### Matching a required Debye temperature within crystals of four elements

I want to find which of the 12 crystals of four elements reaches a Debye temperature of 373.05 K, within 10.00 K. To answer this I calculate one candidate at a time with PET-OMAD-S in UPET. For each candidate I already have the mean atomic mass:

| candidate | structure | mean atomic mass (u) |
|---|---|---|
| Ti2VC2N | P-3m1 | 30.8 |
| Y2ScInN4 | P4mm | 49.2 |
| ZnCd3Te3Se | R3m | 108.0 |
| SrCaPd4P4 | Cmmm | 67.7 |
| Ca6AsPCl6 | P4/mmm | 39.9 |
| Ga2In2SbP3 | Cmm2 | 73.0 |
| Y9ScIn2N12 | C2/m | 51.8 |
| Lu3YNi4Sb4 | P-43m | 111.3 |
| MgSc2AlAg4 | P4/nmm | 71.6 |
| YNb5VSn6 | Cmm2 | 101.3 |
| HfTiNi2Sn2 | P-4m2 | 96.9 |
| Mg2AgPdSb2 | P-4m2 | 84.4 |

Earlier results for crystals of four elements show that those with a higher mean atomic mass mostly have a lower Debye temperature. This relation guides the choice among the candidates.

1. The first candidate is Y2ScInN4, with a Debye temperature of 584.77 K.
2. That is too high, so the next candidate should have a higher mean atomic mass. I chose Ga2In2SbP3, whose mean atomic mass is 73.0 u. It gives 283.92 K.
3. From the last two runs, a straight line reaches the target at a mean atomic mass of about 65.9 u. I took SrCaPd4P4 (67.7 u), the nearest one left, and got 363.94 K.

This crystal meets the criterion, so I stopped after three runs.